The question here is which of 10 films that contain boron has a surface energy of 0.80 J/m², within 0.07 J/m². The surface energy is calculated for one candidate at a time with PET-OMAD-S+D3(BJ) in UPET. Earlier calculations give the mean nearest-neighbour distance of each candidate, as listed below.

| candidate | crystal structure | film | mean nearest-neighbour distance (Å) |
|---|---|---|---|
| Ga2BSbAs2(11-20) | P3m1 | 7.8 Å | 2.26 |
| B3SbAs2(11-20) | P3m1 | 7.0 Å | 2.05 |
| Sr2MgB2S6(100) | C2/m | 14.5 Å | 2.08 |
| AlB2N3(100) | Imm2 | 4.1 Å | 1.54 |
| BAs(110) | zinc blende | 5.1 Å | 2.02 |
| AlB2P3(11-20) | P3m1 | 3.4 Å | 1.93 |
| GaBPN(11-20) | R3m | 8.0 Å | 1.71 |
| AlBN2(010) | Pmc2_1 | 10.0 Å | 1.65 |
| LiBO2(110) | I-42d | 4.5 Å | 1.52 |
| BP(110) | zinc blende | 16.0 Å | 1.93 |

As earlier results for films that contain boron show, those with a larger mean nearest-neighbour distance tend to have a lower surface energy, which serves as a guide in choosing candidates.

A first calculation for AlBN2(010) yields 3.25 J/m².

Since the value is too high, a crystal with a larger mean nearest-neighbour distance is chosen next. This is Sr2MgB2S6(100), with 2.08 Å, and it gives 0.76 J/m².

This crystal is therefore the one that was sought.